For CoNi3B2 (Fmm2), the strain along [001] under uniaxial stress is varied until the density equals 8.021 g/cm³ within 0.010 g/cm³. All runs use PBE in VASP 6.6.1. Runs can be performed at the following settings only: -3, -1.5, 0, +1.5 and +3 %.

At 0 %, the first result is 8.119 g/cm³. The value so far is too high. Since stretching a crystal usually lowers its density, +3 % was run next. It gave 8.020 g/cm³. With this, the target of 8.021 g/cm³ is matched within the tolerance. The search ends here. By interpolation, the exact target of 8.021 g/cm³ corresponds to about +2.97 %.